This brief records a search among 11 films that contain oxygen for an electron affinity of 4.1 eV (tolerance 0.1 eV). Each candidate is calculated in turn with SIESTA at the BLYP level. The structures used here are those obtained from an earlier relaxation with PBEsol. For each candidate, the band gap has already been calculated. These values are as follows.

| candidate | crystal structure | film | band gap (eV) |
|---|---|---|---|
| Ti2O3(10-11) | R-3c | 4.2 Å | 0.333 |
| GaCuO2(100) | Pna2_1 | 13.3 Å | 0.235 |
| HfO2(110) | I4_1/amd | 5.6 Å | 4.002 |
| Li2NbBiO6(11-20) | R-3 | 7.8 Å | 0.994 |
| ScInO3(11-20) | R3c | 8.1 Å | 2.124 |
| Y3Al3Se2O7(11-20) | – | 8 Å, Se at the surface | 2.647 |
| TiO2(001) | I4_1/amd | 9.6 Å | 1.450 |
| Ga2O3(0001) | R-3c | 9.0 Å | 2.878 |
| GeSnO4(010) | Cmmm | 9.8 Å | 0.843 |
| Ag2O(111) | Pn-3m | 5.4 Å | 0.779 |
| YTaO4(010) | P2/c | 16.3 Å | 4.092 |

In earlier results for films that contain oxygen, the band gap and the electron affinity mostly move in opposite directions, so that a larger band gap tends to accompany a smaller electron affinity. This informs the choice of candidate. Calculation begins with YTaO4(010), which gives 3.1 eV. Being too low, the last result points to a smaller band gap. Ga2O3(0001), with 2.878 eV, is calculated next and gives 3.8 eV. On a linear estimate from the last two results, a band gap of roughly 2.358 eV is required. The nearest remaining candidate is ScInO3(11-20), at 2.124 eV, which yields 4.1 eV. Since the value is sufficiently close to the target of 4.1 eV, this is the crystal that was being looked for. The search required three runs.